The task is to find, among 13 crystals of three elements, one whose formation energy is -2.1922 eV/atom to within 0.0900 eV/atom. Each candidate is calculated in turn with SevenNet-l3i5 in SevenNet 0.13.0.

For each candidate, the mean nearest-neighbour distance is known from previous calculations. We list these values first.

| candidate | mean nearest-neighbour distance (Å) |
|---|---|
| Ga3In4As7 (R3m) | 2.57 |
| LaZn2B (P6_222) | 2.36 |
| Fe2AsBr (P-6m2) | 2.49 |
| Si3SnO8 (P3m1) | 1.64 |
| Zr3TiO8 (Pmm2) | 2.01 |
| NbSF2 (P4/mmm) | 2.15 |
| Al3BAs4 (P-43m) | 2.28 |
| Hg4TeSe3 (P3m1) | 2.74 |
| Ni5SiAs (P4/mmm) | 2.41 |
| InCo4Ge (P-6m2) | 2.40 |
| AlInO3 (Cm) | 1.91 |
| LaAuPb (P6_3mc) | 3.01 |
| RuTeS (Cm) | 2.46 |

For crystals of three elements, earlier results give a useful rule: the mean nearest-neighbour distance and the formation energy mostly rise together, so a larger mean nearest-neighbour distance points to a higher formation energy. We let this guide the search.

Our first calculation is for Si3SnO8, with a result of -2.3344 eV/atom. Since we are below the target, we move to a larger mean nearest-neighbour distance. The candidate is AlInO3 (1.91 Å), and it gives -2.1345 eV/atom. This result agrees with -2.1922 eV/atom within the tolerance, and the search ends with this crystal after two runs.